# Screening crystals that contain arsenic by elastic constant C33

We looked for a crystal among 11 crystals that contain arsenic whose elastic constant C33 is 69 GPa, within 10 GPa, calculating one candidate at a time using PET-MAD-S 1.6 in UPET.

Earlier calculations give the following values of volume per atom for the candidates.

| candidate | volume per atom (Å³) |
|---|---|
| Al2SbAs (P4/mmm) | 21.02 |
| Nb2AsP (P-6m2) | 16.71 |
| K2LiAs (P6_3/mmc) | 29.73 |
| GaInSbAs (R3m) | 28.81 |
| Mg2MoAs2F (P-6m2) | 18.78 |
| B4SbAs2P (R3m) | 14.26 |
| MgGa2As2 (R-3m) | 21.19 |
| Ga7As3P4 (R3) | 21.29 |
| AlGa4InAs6 (P3m1) | 23.78 |
| Ga2InAs3 (P3m1) | 24.71 |
| Ga4In2Sb4AsP (P3m1) | 28.24 |

Among crystals that contain arsenic, a larger volume per atom has mostly gone with a lower elastic constant C33 in earlier results, and the search uses this. The first candidate is Mg2MoAs2F, whose elastic constant C33 comes out at 162 GPa. The result lies above the target. We therefore moved to a larger volume per atom and tried AlGa4InAs6 (23.78 Å³), which gives 139 GPa. Above the target, so the search turns to a larger volume per atom. For GaInSbAs, with a volume per atom of 28.81 Å³, the result is 102 GPa. Too high, so we looked for a larger volume per atom. The choice is K2LiAs, whose volume per atom is 29.73 Å³, and the result is 18 GPa. The search aimed at 69 GPa and ends here without a hit. The results so far, together with the rule used to choose candidates, put the volume per atom of the wanted crystal between 28.81 Å³ and 29.73 Å³. No untried candidate lies in that window. Of the crystals computed, GaInSbAs came closest, with 102 GPa.